### Volume per atom across crystals of four elements

Goal: find, among 11 crystals of four elements, a crystal whose volume per atom is 22.3 Å³ within 0.5 Å³. Calculations use PBEsol in the unnamed plane-wave code, one candidate at a time. Known mean atomic mass for all candidates:

| candidate | structure | mean atomic mass (u) |
|---|---|---|
| ZnCdSi2Bi4 | I-4 | 133.73 |
| AlGa2BN4 | Cm | 29.16 |
| AlInSbN | R3m | 69.39 |
| ZrAlSiC | P4/mmm | 39.58 |
| Al5CuRuW | P4/mmm | 60.42 |
| HfZnCu2Se4 | I-42m | 85.86 |
| HfSi3Ge2C2 | P3m1 | 54.00 |
| ZnGaCuS3 | Cm | 49.14 |
| AlAgHg2Se4 | I-42m | 106.49 |
| NbAlMoC | P-6m2 | 56.96 |
| InBi2BrO4 | P4/mmm | 84.58 |

Previous data on crystals of four elements link a higher mean atomic mass to a larger volume per atom in most cases, and that steers which candidate comes next.

First candidate: AlAgHg2Se4, with a volume per atom of 26.4 Å³. The result lies above the target, so the search moves to a lower mean atomic mass. HfZnCu2Se4, at 85.86 u, gives 22.4 Å³. Found it. This crystal meets the tolerance after two runs.